**The maximum zone-centre phonon frequency without LO shift of crystals of two elements and the search for a target value**

Sought: a crystal among 15 crystals of two elements with a maximum zone-centre phonon frequency without LO shift of 1144.03 cm⁻¹, to within 20.00 cm⁻¹. Calculations use PBE in the unnamed plane-wave code, one candidate after another.

Each candidate's bulk modulus is known from earlier calculations and appears in the following table.

```
candidate    structure  bulk modulus (GPa)
Al6Co             C2/m                88.9
Sc3Tl       Cu3Au type                59.8
GeO2            rutile               202.7
TaZn2      cubic Laves               153.8
CoSi             P2_13               219.2
FeSi             P2_13               218.2
Mo3B              Cmcm               272.3
Co2Au           I4/mmm               166.8
SiGe              R-3m                74.2
SnC7             P-43m               264.5
Li5Al4           P-3m1                42.3
HfMn           WC type                94.4
TiGe          P6_3/mmc                81.1
GeO2          P4_2/mnm               202.6
RuSi             P2_13               206.6
```

Within crystals of two elements, bulk modulus and maximum zone-centre phonon frequency without LO shift mostly rise together in earlier results, with a higher bulk modulus giving a higher maximum zone-centre phonon frequency without LO shift. This guides which candidate comes next.

Li5Al4 comes first. Its maximum zone-centre phonon frequency without LO shift is 388.04 cm⁻¹. That lies below the target. Choosing a higher bulk modulus leads to SnC7, at 264.5 GPa, which gives 1153.18 cm⁻¹. It is therefore the crystal that was sought, and no further candidates need checking.